Adjusting the mean nearest-neighbour distance of Ta2C (CdI2 type) by pressure

The question for Ta2C (CdI2 type) is at which pressure its mean nearest-neighbour distance reaches 2.159 Å, within 0.002 Å. We answer it with PET-MAD-S 1.6 calculations in UPET. Runs exist for 0, 5, 10, 15 and 20 GPa and for no other settings, so the question has to be answered on this grid.

At 0 GPa, the starting point, the result is 2.193 Å.

As pressure usually brings the atoms closer together, and the present value is too high, the search moves towards 5 GPa. With this setting we obtain 2.181 Å.

A linear estimate based on the last two runs places the target at roughly 14.2 GPa. At 15 GPa, the closest setting we can use, the result is 2.160 Å.

With this value inside the tolerance, the search is complete after three runs.

The table below lists every run described above, in the order in which it was made.

| pressure (GPa) | mean nearest-neighbour distance (Å) |
|---|---|
| 0 | 2.193 |
| 5 | 2.181 |
| 15 | 2.160 |